A target density of states near the Fermi level among crystals of space group P-6m2 that contain boron

We calculate the density of states near the Fermi level of 8 crystals of space group P-6m2 that contain boron one by one with LDA in SIESTA until one reaches 0.23 states/eV per atom within 0.01 states/eV per atom. We use crystal structures that were relaxed beforehand with PBEsol. We start from the known mean atomic mass of the candidates, listed below.

| candidate | mean atomic mass (u) |
|---|---|
| GaAg2Si2B | 58.7 |
| GaCu2Si2B | 44.0 |
| Li2GaBC2 | 19.7 |
| GaAg2BC2 | 53.4 |
| GaAu2Si2B | 88.4 |
| Na2GaBC2 | 25.1 |
| GaAu2BC2 | 83.1 |
| GaHg2BC2 | 84.3 |

Earlier results for crystals of space group P-6m2 that contain boron show that those with a higher mean atomic mass mostly have a higher density of states near the Fermi level. This guides the choice of candidates. Our first calculation, for Li2GaBC2, gives a density of states near the Fermi level of 0.10 states/eV per atom. The value falls short of the target, so we move to GaAg2BC2, whose mean atomic mass of 53.4 u is higher. It gives 0.24 states/eV per atom. This crystal meets the target of 0.23 states/eV per atom, and the search stops.